Tuning the product of resistivity and mean free path of ZrN (rock salt) by means of the pressure

For ZrN (rock salt), we look for the pressure giving a product of resistivity and mean free path of 6.35 ×10⁻¹⁶ Ω m², accepting results within 0.01 ×10⁻¹⁶ Ω m². The calculations use LDA in FLEUR. These calculations start from structures that had already been relaxed with PBEsol. The workflow supports runs at the following settings only: 0, 4, 8 and 16 GPa.

The first run, at 0 GPa, gives 6.58 ×10⁻¹⁶ Ω m².

The first run used a setting at the end of the available range, and its result was too high. Only settings on one side therefore remain, and the next to try is 4 GPa, which gives 6.52 ×10⁻¹⁶ Ω m².

The last two runs, joined by a straight line, point to about 15.3 GPa. Running at the nearest available setting, 16 GPa, gives 6.35 ×10⁻¹⁶ Ω m².

This lies within the tolerance, so the search ends.